# Searching crystals that contain gallium for a chosen Debye temperature

Using PET-OMat-S in UPET, we calculate the Debye temperature of 9 crystals that contain gallium one at a time until one reaches 377 K, within 20 K.

Earlier calculations give the mean nearest-neighbour distance of each candidate, as listed in the following table.

```
candidate    structure  mean nearest-neighbour distance (Å)
Al3GaB2N6         P3m1                               1.7349
Y2Al3GaN6           P1                               1.9662
GaBN2              R3m                               1.6591
AlGa5Sb3As3         R3                               2.5489
Al2Ga4As3P3         P1                               2.4091
AlGaBiSb          P3m1                               2.7281
Ga2BAsP2         I-4m2                               2.2414
VGaC2             P3m1                               1.9228
AlGaBi2          I-42d                               2.7990
```

Earlier results for crystals that contain gallium show that those with a larger mean nearest-neighbour distance mostly have a lower Debye temperature. This trend guides the choice among the candidates. For Y2Al3GaN6, the first candidate, the calculated Debye temperature is 582 K. As the value is too high, the next candidate should have a larger mean nearest-neighbour distance. For Al2Ga4As3P3, with 2.4091 Å, the calculation gives 382 K. That crystal meets the target within the tolerance, so the search concludes here, having taken two runs.